The aim is to find, among 11 films with (11-20) faces, a crystal whose surface energy is 0.84 J/m² within 0.06 J/m². We use SevenNet-0 in SevenNet and calculate one candidate at a time. For each candidate the mean nearest-neighbour distance is already known from earlier calculations:

| candidate | crystal structure | film | mean nearest-neighbour distance (Å) |
|---|---|---|---|
| MgZnSeS(11-20) | P3m1 | 6.0 Å | 2.383 |
| AgAu(11-20) | WC type | 7.3 Å | 2.837 |
| MnB2(11-20) | P6/mmm | 6.0 Å | 1.874 |
| MgSiN2(11-20) | P3m1 | 4.7 Å | 1.775 |
| TiS(11-20) | WC type | 6.5 Å | 2.413 |
| ZrSiC2(11-20) | R3m | 4.9 Å | 1.908 |
| TaN(11-20) | WC type | 10.2 Å | 2.151 |
| Hf2NiPtGe2(11-20) | R3m | 4.2 Å | 2.513 |
| LaYO3(11-20) | P3m1 | 3.8 Å | 2.182 |
| Ga3InP4(11-20) | P3m1 | 4.0 Å | 2.350 |
| AlInAs2(11-20) | R3m | 6.2 Å | 2.499 |

Earlier work on films with (11-20) faces shows that their surface energies mostly fall as their mean nearest-neighbour distances grow, so the mean nearest-neighbour distance of a candidate is a fair guide to its surface energy.

For TiS(11-20), the first candidate, the surface energy is 1.04 J/m².

Too high, so we pick a larger mean nearest-neighbour distance. For Hf2NiPtGe2(11-20), with 2.513 Å, we get 1.57 J/m².

The result for Hf2NiPtGe2(11-20) moved away from the target, against the rule of thumb. So the mean nearest-neighbour distance is not all that counts. We continue the search. We need a lower value, so we choose AgAu(11-20) with its larger mean nearest-neighbour distance of 2.837 Å. It gives 0.86 J/m².

The search ends here, since this crystal is the one sought.